## Matching a target elastic constant C13 among crystals of three elements

Among 11 crystals of three elements, one with an elastic constant C13 of 74.2 GPa, within 4.0 GPa, was sought. Candidates were calculated one after another with PET-MAD-S 1.6, using UPET. Earlier calculations had given the volume per atom for each candidate, listed in the table below.

| candidate | volume per atom (Å³) |
|---|---|
| SrCdF4 (R-3m) | 14.494 |
| AlInO3 (P6_3/mmc) | 10.866 |
| Y2Sc5N7 (R-3m) | 12.220 |
| GeSn4Te5 (R-3m) | 31.327 |
| Hf3CN2 (P-3m1) | 11.957 |
| Zn5Cd2Se7 (R3m) | 24.401 |
| Cd5TeS4 (R-3m) | 21.593 |
| Cd4SeS3 (P3m1) | 26.171 |
| Ga2SbF (R-3m) | 18.333 |
| AlIr2W (P4/mmm) | 14.243 |
| Ti2VC3 (I4/mmm) | 9.835 |

The choice of candidates followed earlier results for crystals of three elements, in which a larger volume per atom mostly came with a lower elastic constant C13. Hf3CN2 was calculated first. Its elastic constant C13 was 137.9 GPa. A candidate with a larger volume per atom was needed because the result was too high. Cd5TeS4, with 21.593 Å³, gave 53.3 GPa. The straight line through the last two points reached the target at a volume per atom near 19.212 Å³. The next candidate was therefore Ga2SbF, whose volume per atom is 18.333 Å³. It gave 57.6 GPa. Too low. The search moved to a smaller volume per atom and chose SrCdF4, at 14.494 Å³, which gave 71.7 GPa. The crystal therefore met the requirement, and the search stopped here.